## Matching a set value of density in a screen of crystals that contain nitrogen

The aim was to identify, among 14 crystals that contain nitrogen, a crystal whose density equals 8.012 g/cm³ to within 0.200 g/cm³. Calculations at the PBEsol level were run with VASP 6.6.1 for one candidate at a time. The following table lists the candidates together with their known mean atomic mass.

| candidate | mean atomic mass (u) |
|---|---|
| Hf2SiN4 (Cc) | 63.01 |
| Ti4NbC2N3 (R3m) | 35.04 |
| Zn4SbBr2N (I-4m2) | 69.64 |
| Y3ScGaInN6 (Cm) | 48.35 |
| ZrWN2 (P4/mmm) | 75.77 |
| Zr4Ru2N (Fd-3m) | 83.01 |
| AlIn2As2N (I-4m2) | 70.08 |
| Ti5Al3N8 (C2/m) | 27.02 |
| Ge3N4 (P31c) | 39.13 |
| Al3In3As2N4 (P3m1) | 52.61 |
| Ga3In3As2N4 (P3m1) | 63.29 |
| YSc2BN4 (I-4m2) | 30.71 |
| Sc2InN3 (Cmcm) | 41.13 |
| Sc3InN4 (P-43m) | 38.21 |

The selection is guided by earlier results for crystals that contain nitrogen, in which a higher mean atomic mass mostly went with a higher density.

The calculations began with Al3In3As2N4, whose density came out as 5.228 g/cm³.

A result below the target was obtained, so ZrWN2 was selected, having a higher mean atomic mass of 75.77 u. The calculation gave 11.623 g/cm³.

A linear estimate from the last two results placed the target at a mean atomic mass of about 62.69 u. The nearest candidate left was Hf2SiN4 (63.01 u), which gave 9.136 g/cm³.

The search was ended without a match. From the results obtained so far and the rule by which the search was guided, the mean atomic mass of the wanted crystal is expected to lie between 52.61 u and 63.01 u, but none of the untried candidates falls in that interval. The closest result was obtained for Hf2SiN4, with 9.136 g/cm³.